Which of 10 crystals that contain niobium has a mean nearest-neighbour distance of 2.058 Å, within 0.030 Å? Candidates were calculated one at a time with MACE-MPA-0 in MACE 0.3.16.

The table below lists the known mean atomic mass of each candidate.

\begin{tabular}{lrr}
\hline
candidate & structure & mean atomic mass (u) \\
\hline
ZrNb2GeO8 & I-42m & 39.8 \\
NbCuO3 & R-3c & 40.9 \\
NbCo2Cu & P4/mmm & 68.6 \\
Ti2TaNbO8 & Pmmm & 41.5 \\
ZrHfNb2Se8 & P2/m & 90.6 \\
ZrNb2VN4 & P3m1 & 48.0 \\
TaNbAs3P & Cm & 88.3 \\
NbVN2 & Ama2 & 43.0 \\
NbIr & P4/mmm & 142.6 \\
ScNb3 & P2/m & 80.9 \\
\hline
\end{tabular}

For crystals that contain niobium, a higher mean atomic mass had mostly gone with a larger mean nearest-neighbour distance in earlier results, and this was used to decide which candidate to try.

First, Ti2TaNbO8 was calculated: 2.004 Å. This was too low, so a crystal with a higher mean atomic mass came next: ZrNb2VN4, whose mean atomic mass was 48.0 u. It gave 2.184 Å. By a straight line through the last two points, the target lay at a mean atomic mass of about 43.4 u. Among the remaining candidates NbVN2 was nearest (43.0 u) and gave 2.113 Å. The search ended without a match. From the results so far and the rule that guided the search, the wanted crystal was expected to have a mean atomic mass between 41.5 u and 43.0 u, but none of the untried candidates fell in that range. The closest result was that of Ti2TaNbO8, at 2.004 Å.